Among 13 crystals that contain magnesium, find one with a minimum optical phonon frequency of 212.94 cm⁻¹ to within 6.00 cm⁻¹. Each candidate needs its own r2SCAN+D4 calculation in the unnamed code. From earlier calculations we have the mean nearest-neighbour distance of all candidates. The table lists them.

| candidate | structure | mean nearest-neighbour distance (Å) |
|---|---|---|
| MgAlGaSe4 | I-4 | 2.42 |
| Mg2InAgS4 | I-42m | 2.46 |
| MgGaInO4 | Imma | 2.02 |
| Mg3Zn2CdSe3S3 | P31m | 2.42 |
| Mg2ZnO3 | P-3m1 | 2.10 |
| Mg2SiO4 | spinel | 1.77 |
| MgSiO3 | Cmcm | 1.84 |
| Ca2MgO3 | P-3m1 | 2.28 |
| RbMgF3 | cubic perovskite | 2.19 |
| KMg2InS4 | I-42m | 2.53 |
| MgSe | R3m | 2.57 |
| Mg3Zn2CdSe6 | P31m | 2.50 |
| MgBe2N2 | P-3m1 | 1.85 |

Earlier work on crystals that contain magnesium helps here. In those crystals, the minimum optical phonon frequency mostly falls as the mean nearest-neighbour distance rises. So we pick candidates accordingly.

1. Our first choice is MgAlGaSe4. The calculation gives 83.68 cm⁻¹.
2. The result is below the target. We move to MgGaInO4, with a smaller mean nearest-neighbour distance of 2.02 Å. Its result is 97.61 cm⁻¹.
3. The value falls short. We choose Mg2SiO4 next, since its mean nearest-neighbour distance, 1.77 Å, is smaller. It gives 209.36 cm⁻¹.

The search ends here. This crystal is the one.